Search over biaxial strain in the (001) plane for a wanted minimum direct gap of AlGa2SbAs2 (Cm)

Here the biaxial strain in the (001) plane is varied until the calculated minimum direct gap of AlGa2SbAs2 (Cm) lies within 0.010 eV of 0.586 eV. All runs use AM05 in VASP 6.6.1. A prior relaxation with r2SCAN provided the crystal structures on which these calculations are based. Runs are possible only at the following settings: -2, -1, 0, +1 and +2 %.

Starting at +1 %, the workflow obtains 0.503 eV. This is too low, and a single run does not show which way the setting should move, so a second run follows at 0 %. It gives 0.549 eV.

Drawing a straight line through the two most recent results puts the target near -0.8 %, so the next run uses the closest available setting, -1 %, and obtains 0.585 eV. This meets the target within the allowed tolerance, and the search ends with three runs in total.